# A target volume per atom for ScGaO3 (Pnma): search over the strain along [001] under uniaxial stress

The task is set for ScGaO3 (Pnma). At which strain along [001] under uniaxial stress does its volume per atom come to 10.306 Å³, within 0.005 Å³? Calculations with PBE in Quantum ESPRESSO 7.5 are used to answer this. Calculations can be carried out at -1.5, -0.75, 0, +0.75 and +1.5 %, and at no other settings.

A first run at 0 % gives 10.355 Å³. The present value is too high. The side to search is set by a known relation: stretching a crystal usually gives it more volume. Accordingly -1.5 % is used. It yields 10.306 Å³. The target of 10.306 Å³ is therefore reached within the tolerance. The search stops here.